**Biaxial strain in the (0001) plane as a control on the mean nearest-neighbour distance of Ga2In2GeTe5 (R3m)**

Using PBEsol in SIESTA, the biaxial strain in the (0001) plane is varied until the mean nearest-neighbour distance of Ga2In2GeTe5 (R3m) lies within 0.001 Å of 2.970 Å. Runs are possible at -1.5, -1, -0.5 and 0 % only, so the answer has to be one of these settings.

With the setting at 0 %, the first result is 2.979 Å. It is known that stretching a crystal usually moves its atoms apart. With the current value too high, this points to −1 %, and the result there is 2.973 Å. Linear estimation from the last two runs gives about −1.50 %. At −1.5 %, the closest setting available, the result is 2.970 Å. This is within the tolerance, and the search ends after three runs.